At which biaxial strain in the (001) plane does AlMo3 (Pm-3n) reach a density of 9.12 g/cm³, within 0.03 g/cm³? I worked this out with PET-OMAD-S calculations in UPET. The setup allows runs at -2.4, -1.2, 0, +1.2 and +2.4 %, but not at any other setting.

First I tried 0 % and got 8.79 g/cm³. With the current value too low, and given that stretching a crystal usually lowers its density, the sensible next step was -2.4 %. It produced 9.11 g/cm³. Since that falls inside the tolerance, no further runs were needed. In total it took two runs.